**Finding the share of Te replaced by S at which ZnTe (zinc blende) has a desired entropy at 298 K**

Using UPET 0.3.1 with PET-OMAD-S, we searched for the share of Te replaced by S that brought the entropy at 298 K of ZnTe (zinc blende) to 32.6 J/(K·mol of atoms), within a tolerance of 0.6 J/(K·mol of atoms). Only the settings 0, 25, 50, 75 and 100 % were available for the calculations.

At 25 %, the initial run resulted in 38.4 J/(K·mol of atoms).

The result exceeded the target. Since one run could not indicate the direction, a further run followed at 0 %, which gave 40.8 J/(K·mol of atoms).

Drawing a straight line through the last two points gave an estimate of about 85 %. The nearest available setting was 75 %, which gave 32.7 J/(K·mol of atoms).

This met the target of 32.6 J/(K·mol of atoms) within the tolerance, completing the search after three runs.